At what biaxial strain in the (001) plane would the volume per atom of SiO2 (I4/mmm) reach 17.546 Å³, within 0.020 Å³? Calculations with Vashishta in LAMMPS 22 Jul 2025 were used to find out. Only a fixed set of settings was available for the simulations: 0, +0.5, +1 and +1.5 %.

Starting at 0 %, the calculation returned 17.430 Å³. With the current value too low, the search drew on a basic fact: stretching a crystal usually gives it more volume. Following it, the next run was made at +1 % and gave 17.648 Å³. According to a linear estimate from the last two points, the target lay at about +0.53 %. The run at +0.5 %, the nearest setting, gave 17.538 Å³. This result fell within the tolerance, so no further runs were needed. In all, the search took three runs.

The table that follows records all the runs in the order they took place.

```
strain (%)  volume per atom (Å³)
0                         17.430
1                         17.648
0.5                       17.538
```